Which of 12 crystals of space group R3m that contain selenium reaches a formation energy of -0.4952 eV/atom, within 0.0300 eV/atom? To answer this, the formation energy is calculated with PET-MAD-S 1.6+D3(BJ) in UPET, one candidate after another. Previous calculations supply the mean nearest-neighbour distance of all candidates considered here, which are listed in the following table.

```
candidate,mean nearest-neighbour distance (Å)
W4SeS7,2.42
Zn7Se3S4,2.35
Ga2SeS,2.39
InSbSe3,2.76
Hg7Se3S4,2.59
WSeS,2.45
AlBiTeSe2,2.76
BiSb3Te3Se3,2.94
ZnCdSeS,2.40
BeCdSeS,2.23
ZnHgTeSe,2.59
Cd5Se2S3,2.56
```

Previous results for crystals of space group R3m that contain selenium suggest a common trend: where the mean nearest-neighbour distance is larger, the formation energy is mostly higher as well, and the search draws on this.

1. The search begins with WSeS, whose formation energy comes out as -0.8167 eV/atom.
2. With the value too low, the next choice is AlBiTeSe2, which has a larger mean nearest-neighbour distance of 2.76 Å and gives -0.5139 eV/atom.

With this result, the crystal in question is identified as the one that was sought, after two runs in total.